We look for the pressure that brings the density of CuInS2 (I-42d) to 4.987 g/cm³, with a tolerance of 0.020 g/cm³. The calculations use HSE06 as implemented in VASP 6.6.1. The calculations are limited to a fixed set of settings, namely 0, 1.5, 3, 4.5 and 6 GPa.

At 0 GPa, the starting point, the result is 4.684 g/cm³. It is well established that pressure raises the density. With the current value too low, the sensible next choice is 3 GPa, and it yields 4.885 g/cm³. A straight line through the last two runs reaches the target at about 4.5 GPa. The nearest available setting is 4.5 GPa, which gives 4.988 g/cm³. This is close enough to the target of 4.987 g/cm³, within the tolerance, and the search ends after three runs.

The runs discussed so far are gathered below, listed in the sequence in which they were done.

<table>
<tr><th>pressure (GPa)</th><th>density (g/cm³)</th></tr>
<tr><td>0</td><td>4.684</td></tr>
<tr><td>3</td><td>4.885</td></tr>
<tr><td>4.5</td><td>4.988</td></tr>
</table>